**Which biaxial strain in the (0001) plane gives SiGe3 (P3m1) the strain normal to the plane I want**

Goal: a strain normal to the plane of 0.479 % for SiGe3 (P3m1), within 0.050 %, by adjusting the biaxial strain in the (0001) plane. Calculations: r2SCAN, GPAW. The only settings available for runs are -1.5, -0.75, +0.75 and +1.5 %.

At -0.75 % the result is 0.232 %. The result so far is too low. Since a crystal that is stretched in a plane usually gets thinner across it, I moved to -1.5 %, which gives 0.475 %. The target of 0.479 % is met within the tolerance, and the search stops.